## Picking one of the films that contain indium to match a surface energy

The aim is to find, among 14 films that contain indium, one with a surface energy of 1.082 J/m² (tolerance 0.030 J/m²). Each candidate is calculated in turn with PBEsol in VASP 6.6.1. The table lists the mean nearest-neighbour distance for each candidate, from previous calculations.

| candidate | crystal structure | film | mean nearest-neighbour distance (Å) |
|---|---|---|---|
| In2Pt3(0001) | P6_3/mmc | 20.6 Å | 2.73 |
| AlGaIn3As5(11-20) | R3m | 4.2 Å | 2.48 |
| InTe(101) | I4/mcm | 8.1 Å | 2.87 |
| CuInS2(110) | I-42d | 5.8 Å | 2.27 |
| InAgS2(11-20) | P3m1 | 6.1 Å | 2.42 |
| AlInCu2O4(010) | C2/m | 4.6 Å | 1.84 |
| AlGa3InP5(11-20) | R3m | 3.9 Å | 2.31 |
| In2Cd(001) | C2/m | 7.6 Å | 3.19 |
| Ga4InP5(010) | Cm | 3.9 Å | 2.31 |
| Li2InNi(110) | F-43m | 10.8 Å | 2.57 |
| AlIn5N6(10-10) | P31m | 10.4 Å | 2.02 |
| In3Sb2As(100) | I-4m2 | 9.1 Å | 2.73 |
| Al3In2As2P3(11-20) | R3m | 8.1 Å | 2.40 |
| GaIn2(010) | Fmmm | 7.2 Å | 3.01 |

Among films that contain indium, a larger mean nearest-neighbour distance has mostly gone with a lower surface energy in earlier results, so the search uses that.

The first run, for Ga4InP5(010), gives 0.652 J/m². Too low, so next a crystal with a smaller mean nearest-neighbour distance: AlInCu2O4(010) (1.84 Å), which gives 1.087 J/m². That is close enough to 1.082 J/m² to be within the tolerance, so this crystal is the one sought.